Which of 12 crystals of space group Pm that contain germanium has a density of 9.3 g/cm³, within 0.2 g/cm³? We answer this by calculating one candidate at a time with MACE-MPA-0 in MACE. The table below lists the mean atomic mass of each candidate, which is already known.

| candidate | mean atomic mass (u) |
|---|---|
| Pt4SiGe3 | 128.29 |
| CoNi2AuGe4 | 82.98 |
| Pd3PtGe4 | 100.61 |
| Co2Ni2Si3Ge | 49.02 |
| CoPd5Si2Ge | 79.98 |
| Co2PdPtGe4 | 88.74 |
| CoPt3Si2Ge2 | 105.70 |
| Si4Ge3Pb4C5 | 76.19 |
| Co2NiPdGe4 | 71.69 |
| GeSn6C | 99.61 |
| NiPd2PtGe4 | 94.64 |
| ZrSi4GeN8 | 27.73 |

Previous results for crystals of space group Pm that contain germanium suggest a rule we can use here: a higher mean atomic mass mostly comes with a higher density. We pick candidates accordingly. We start with Co2PdPtGe4 and obtain a density of 9.9 g/cm³. The value exceeds the target. A candidate with a lower mean atomic mass is CoNi2AuGe4 (82.98 u), and its result is 9.3 g/cm³. This crystal is therefore the one we were looking for, and the search ends after two runs.